### Screening crystals that contain tin for a target mean nearest-neighbour distance

We sought which of 14 crystals that contain tin has a mean nearest-neighbour distance of 2.6701 Å, within 0.0300 Å, calculating the mean nearest-neighbour distance one candidate at a time with PBE+D3(BJ) in VASP. For every candidate, the mean atomic mass was available beforehand and is given below.

| candidate | structure | mean atomic mass (u) |
|---|---|---|
| Cd2GeSnO6 | R3 | 51.2 |
| WSnSeS3 | Pm | 79.6 |
| ZrTaSnS6 | Cm | 64.8 |
| Zr2TaSnSe3S5 | P3m1 | 73.3 |
| Mo2Sn2SeS7 | P3m1 | 61.1 |
| GeSnSe2S2 | P2/m | 68.9 |
| HfSn3Se8 | P-3m1 | 97.2 |
| Sn2SeS3 | Cm | 68.8 |
| CuSnO2 | P4mm | 53.6 |
| Sn4SeS7 | Pm | 64.9 |
| W3SnTe3Se5 | Pm | 120.7 |
| ZrSn3Se6S2 | P3m1 | 82.1 |
| SnBi2S6 | R3 | 81.0 |
| Pt2SnTe6 | P-3m1 | 141.6 |

Among crystals that contain tin, a higher mean atomic mass has mostly gone with a larger mean nearest-neighbour distance in earlier results, and the choice of candidates is guided by this.

1. We began with ZrTaSnS6, whose mean nearest-neighbour distance comes out as 2.4991 Å.
2. Being too low, this led us to a candidate with a higher mean atomic mass, namely ZrSn3Se6S2 (82.1 u), for which the calculation gives 2.6734 Å.

This crystal is therefore the one that was looked for, and the search ends after two runs.